### Searching crystals with the half-Heusler structure for a crystal with a given density

We calculate the density of 13 crystals with the half-Heusler structure one by one with PBEsol in GPAW 26.7.0 until one reaches 1.55 g/cm³ within 0.30 g/cm³. For every candidate, the mean atomic mass is known in advance. The table lists it.

| candidate | mean atomic mass (u) |
|---|---|
| BaMgGe | 78.1 |
| LuNiBi | 147.5 |
| CoPtGe | 108.9 |
| CaAuSb | 119.6 |
| InCuPt | 124.5 |
| LiHgAs | 94.2 |
| LiZnAs | 49.1 |
| IrMoSi | 105.4 |
| MgMnBi | 96.1 |
| NaLiS | 20.7 |
| YNiBi | 118.9 |
| LiCdAs | 64.8 |
| LiMgSb | 51.0 |

The choice follows a trend from earlier results for crystals with the half-Heusler structure: where the mean atomic mass is higher, the density is mostly higher. For CoPtGe, the first candidate, we get 12.35 g/cm³. The last value lies above the target, so the next candidate needs a lower mean atomic mass. We choose NaLiS (20.7 u), which gives 1.76 g/cm³. This is the crystal in question, and the search ends after two runs.